Finding the share of Ir replaced by Rh that gives Ir (fcc) a chosen entropy at 298 K

The question here is at which share of Ir replaced by Rh the entropy at 298 K of Ir (fcc) reaches 31.30 J/(K·mol of atoms), within 0.20 J/(K·mol of atoms). We answer it with PBEsol calculations in VASP. The list of possible settings is short: 0, 25, 50, 75 and 100 %. Nothing outside that list can be run.

At 25 %, our first calculation comes out at 33.93 J/(K·mol of atoms). That is too high, and from one run we can't tell which way to go. So we try 75 % as well, which gives 31.73 J/(K·mol of atoms). Closer, but not there yet. Going further, to 100 %, gives 30.66 J/(K·mol of atoms). So the search ends without a setting that works. The results for 75 % and 100 % sit on either side of 31.30 J/(K·mol of atoms), and each is outside the tolerance. Of the two, 75 % comes closest, with 31.73 J/(K·mol of atoms). Drawing a straight line between them, we would reach the target at roughly 85 %.